A wanted maximum instantaneous d-shell moment for CsFeSb (P4/nmm): finding the right pressure

Here it is shown how the pressure can be found at which the maximum instantaneous d-shell moment of CsFeSb (P4/nmm) equals 2.16 μB to within 0.01 μB. Each run is a calculation with PBEsol+DMFT in w2dynamics. The structures were not relaxed in these calculations. They had already been relaxed with PBEsol. DMFT describes the paramagnet at 600 K. The choice of settings is limited, since a run can be set up only at 0, 2, 4 and 8 GPa.

The first run is made at 2 GPa, and a value of 2.25 μB is obtained. This value is too high. From a single run it cannot be told in which direction to go, so a second run is made at 0 GPa. It gives 2.29 μB.

A linear estimate from the last two runs puts the target at about 6.5 GPa. Since the nearest setting that can be used is 8 GPa, the next run is made there. It gives 2.04 μB. By a linear estimate through the last two points, about 4.2 GPa would be needed. The run is therefore made at 4 GPa, the nearest available setting, and gives 2.16 μB. The value of 2.16 μB found at 4 GPa lies within the tolerance, so the search is finished after four runs.

The table below summarises the runs described above, listed in the order in which they were performed.

```
pressure (GPa)	max. instantaneous moment of a d shell (μB)
2	2.25
0	2.29
8	2.04
4	2.16
```